Runs with LDA in GPAW 26.7.0 with local orbitals are used to find the biaxial strain in the (010) plane that brings the minimum direct gap of GaInS3 (Cm) to 0.959 eV, within 0.020 eV. Calculations are available only at -0.75, 0, +0.75 and +1.5 %.

At -0.75 %, the first run gives 1.264 eV. At the first setting, which lies at one end of those available, the value is too high. It follows that the next candidate is 0 %. This run gives 1.182 eV. A linear estimate from the last two runs puts the target near +2.04 %. The closest available setting is +1.5 %, which gives 0.960 eV. The result is within the tolerance, and no further run is needed.